Selecting from crystals that contain sulfur by minimum direct gap

The task is to find, among 12 crystals that contain sulfur, a crystal with a minimum direct gap of 0.73 eV, within 0.09 eV. The minimum direct gap is computed for one candidate after another, using LAK in VASP 6.6.1. Before these calculations, all structures had been relaxed with PBEsol. The following table lists the mean atomic mass of each candidate, which is known beforehand.

<table>
<tr><th>candidate</th><th>structure</th><th>mean atomic mass (u)</th></tr>
<tr><td>NbCu3S4</td><td>P-43m</td><td>51.47</td></tr>
<tr><td>Mg2Hg3S5</td><td>Imm2</td><td>81.07</td></tr>
<tr><td>ZnS</td><td>P6_3mc</td><td>48.72</td></tr>
<tr><td>Zr3HfS8</td><td>P-4m2</td><td>59.05</td></tr>
<tr><td>BaZrS3</td><td>P6_3/mmc</td><td>64.95</td></tr>
<tr><td>Pb5Te2Se2S</td><td>R3m</td><td>148.12</td></tr>
<tr><td>Zn2GaCuS4</td><td>I-42m</td><td>49.03</td></tr>
<tr><td>Mg2Cd2HgS5</td><td>R3m</td><td>63.43</td></tr>
<tr><td>NaBiS2</td><td>R-3m</td><td>74.02</td></tr>
<tr><td>Pb2TeS</td><td>P4/mmm</td><td>143.51</td></tr>
<tr><td>Zn5CdS6</td><td>R3m</td><td>52.64</td></tr>
<tr><td>AgAuS</td><td>Cmcm</td><td>112.30</td></tr>
</table>

We can use a trend found in earlier results for crystals that contain sulfur. In these crystals, the minimum direct gap is mostly smaller where the mean atomic mass is higher. That guides our choice. The first candidate is Mg2Hg3S5. Its minimum direct gap comes out as 1.40 eV. Too high. Next comes AgAuS, with a higher mean atomic mass of 112.30 u. It yields 0.76 eV. That is close enough to 0.73 eV. This crystal is our answer.